# Volume per atom of ZrHfCN (P4/mmm) as a function of pressure

This experiment determines, with PET-MAD-S 1.6 in UPET, the pressure at which ZrHfCN (P4/mmm) has a volume per atom within 0.010 Å³ of 12.094 Å³. The available settings are limited to 0, 1.5, 3 and 4.5 GPa, and each run uses one of these.

At 0 GPa the first result is 12.346 Å³. The current result is too high. It is known that pressure lowers the volume per atom, so the search moves to 3 GPa, where the value is 12.176 Å³. On a linear estimate the target lies at about 4.4 GPa. Of the settings available, 4.5 GPa is nearest. It gives 12.098 Å³. This meets the target of 12.094 Å³ within the tolerance, and the search stops here.

The table below records every run in the sequence in which it was made.

| pressure (GPa) | volume per atom (Å³) |
|---|---|
| 0 | 12.346 |
| 3 | 12.176 |
| 4.5 | 12.098 |